There are 11 crystals that contain lithium to choose from. We want a band gap of 1.9 eV, with a tolerance of 0.2 eV. VASP 6.6.1 computes one candidate at a time with HSE06. The geometry of each crystal was first relaxed with LDA.

The mean atomic mass is known for all candidates. The table gives it.

```
candidate         structure  mean atomic mass (u)
Li8TiO6              P6_3cm                  13.3
LiZnP          half-Heusler                  34.4
LiZnN          half-Heusler                  28.8
Li5GaTeN2            P4/mmm                  28.9
Li2CuBi             Heusler                  71.6
Ca2LiLaTi4O12        I4/mmm                  30.5
RbLiPb2Cl6           P4/mmm                  72.0
LiBS2                  P3m1                  20.5
Li2SeO               P6_3mc                  27.2
Li8GeO6              P6_3cm                  14.9
Li8SnO6              P6_3cm                  18.0
```

The choice rests on earlier results for crystals that contain lithium. There, a higher mean atomic mass mostly comes with a smaller band gap. We start with Li8GeO6. The result is 5.7 eV. Too high. The next candidate needs a higher mean atomic mass. We take Li2CuBi, at 71.6 u. The result is 0.0 eV. The value is too low. We choose LiZnP, whose mean atomic mass is lower, at 34.4 u. It returns 1.8 eV. LiZnP gives 1.8 eV, which meets the target. The answer is LiZnP, after three runs.